# Reaching a set strain normal to the plane in ZrNi4As2 (P4_2/mnm) by adjusting the biaxial strain in the (001) plane

At which biaxial strain in the (001) plane does the strain normal to the plane of ZrNi4As2 (P4_2/mnm) come to -0.94 %, within 0.20 %? Calculations with PET-MAD-S 1.6 in UPET answer this. At present, the runs are limited to -2, -1, +1 and +2 %.

The first run, at -2 %, gives 2.16 %. The value so far is too high. Since a crystal that is stretched in a plane usually gets thinner across it, the next run uses -1 %, which gives 1.07 %.

Following a straight line through the last two points, the target should be reached near +0.8 %. At +1 %, the closest available setting, the result is -1.07 %. That result is close enough to -0.94 %, and the search stops after three runs.